Which of 10 crystals that contain nitrogen has a minimum direct gap of 1.22 eV, within 0.10 eV? We answer this by calculating the minimum direct gap with PBE+D3 in SIESTA, one candidate after the other. All structures were first relaxed with PBEsol and then used as they were.

To guide the choice, here is the mean atomic mass of every candidate, known before the search.

| candidate | structure | mean atomic mass (u) |
|---|---|---|
| InAlN2 | P3m1 | 42 |
| MgGeN2 | P3m1 | 31 |
| Si3GeSn2N8 | Pm | 36 |
| AlGaIn2N4 | I-4 | 48 |
| Si2GeN4 | Pm | 26 |
| Al3GaIn2N6 | Cm | 39 |
| Si5GeN8 | I-4 | 23 |
| Si3N4 | P31c | 20 |
| Si2GeN4 | Imma | 26 |
| Sn3N4 | P31c | 59 |

Among crystals that contain nitrogen, a higher mean atomic mass has mostly gone with a smaller minimum direct gap in earlier results, and the search uses this to choose the next candidate. The first candidate is Si3N4, and its minimum direct gap comes out as 4.68 eV. The result is above the target. We move to a crystal with a higher mean atomic mass, AlGaIn2N4 at 48 u, and obtain 1.15 eV. This is the crystal the search was looking for.